The formation energy of 9 crystals of space group R32 is calculated one by one with SevenNet-0 in SevenNet until one comes to -2.676 eV/atom within 0.100 eV/atom.

The table lists the mean nearest-neighbour distance of every candidate, taken from earlier calculations.

```
candidate    mean nearest-neighbour distance (Å)
SrTiAl2O6                                   1.91
AlAg3O3                                     1.93
Sr3EuSi8                                    2.66
SrHfAl2O6                                   1.97
Au3Pb2Sb3O8                                 2.22
SrZrAl2O6                                   1.97
SrHfTi2O6                                   2.03
Ru5Mo3                                      2.52
GaAg3O3                                     1.97
```

Earlier results for crystals of space group R32 show that those with a larger mean nearest-neighbour distance mostly have a higher formation energy. This trend guides the choice of candidates, and it applies only to crystals of space group R32.

The first candidate is GaAg3O3, with a formation energy of -0.497 eV/atom. The result exceeds the target. Next is SrTiAl2O6, whose mean nearest-neighbour distance is smaller at 1.91 Å, and it gives -2.841 eV/atom. By linear estimate from the last two results, the target lies near a mean nearest-neighbour distance of 1.91 Å. The closest remaining candidate, AlAg3O3 at 1.93 Å, gives -0.811 eV/atom. The search did not find the wanted crystal. Its mean nearest-neighbour distance should fall between 1.91 Å and 1.93 Å, going by the rule followed and the results from three runs. No candidate left untried lies in that interval. The closest result was for SrTiAl2O6, with -2.841 eV/atom.